**Screening crystals that contain tungsten for a target bulk modulus**

Which of 10 crystals that contain tungsten has a bulk modulus of 55 GPa, within 1 GPa? The bulk modulus is calculated with SevenNet-0+D3(BJ) in SevenNet, one candidate at a time. For each candidate the volume per atom is already known from earlier calculations:

\begin{tabular}{lrr}
\hline
candidate & structure & volume per atom (Å³) \\
\hline
WMoTe4 & Cm & 24.358 \\
W4Te3Se5 & Cm & 22.096 \\
CaWS4 & I4\_1/a & 23.279 \\
WMo3Se2S6 & Imm2 & 17.862 \\
WMo3S8 & Pmm2 & 17.108 \\
Cu2WP2Cl2 & Fmm2 & 21.872 \\
WMoTe2Se2 & P-6m2 & 22.148 \\
WSiGe2O8 & C2/m & 9.784 \\
BaCaW2S8 & I-4 & 25.536 \\
W4Te3Se5 & P3m1 & 21.709 \\
\hline
\end{tabular}

Among crystals that contain tungsten, a larger volume per atom mostly goes with a lower bulk modulus, according to earlier results. We use this to choose the next candidate. The first candidate is WMoTe4, with a bulk modulus of 50 GPa. This is too low, so the next candidate should have a smaller volume per atom: CaWS4, with 23.279 Å³. It gives 39 GPa. This runs against the rule of thumb: CaWS4 takes us further from the target. Other factors besides the volume per atom play a part, so the search goes on. To bring the value up, we pick a crystal whose volume per atom is smaller: Cu2WP2Cl2, at 21.872 Å³. The result is 24 GPa. With Cu2WP2Cl2, the value moved away from the target instead of towards it. This shows that the volume per atom does not settle the matter alone, and the search continues. To bring the value up, we pick a crystal whose volume per atom is smaller: WMo3Se2S6, at 17.862 Å³. The result is 58 GPa. To bring the value down, we pick a crystal whose volume per atom is larger: W4Te3Se5 (P3m1), at 21.709 Å³. The result is 55 GPa. No further crystals need to be checked, since this one is within the tolerance of the target.